To find the pressure giving ScAuGe (P6_3mc) a mean nearest-neighbour distance of 2.619 Å (tolerance 0.004 Å), a series of r2SCAN calculations was run in GPAW. Permitted settings for the runs: 0, 5, 10 and 15 GPa.

A first calculation at 0 GPa yields 2.680 Å. Given that the present value is too high and that pressure usually brings the atoms closer together, the appropriate next setting is 5 GPa. It gives 2.647 Å. A straight line through the last two runs reaches the target at about 9.2 GPa. The nearest available setting is 10 GPa, which gives 2.621 Å. This meets the target of 2.619 Å within the tolerance, and the search stops here.